We want the mean nearest-neighbour distance of GaAlSb2 (P-4m2) at 2.6190 Å, within 0.0040 Å. Calculations with PBEsol in CP2K tell us which pressure achieves this. Runs are available at 0, 2, 4 and 6 GPa and at no other setting, so the answer must be one of these.

Our first setting is 0 GPa. It gives 2.6787 Å. The value so far is too high. Since pressure usually brings the atoms closer together, we move to 4 GPa, which gives 2.6189 Å. With this value inside the tolerance, the search is complete after two runs.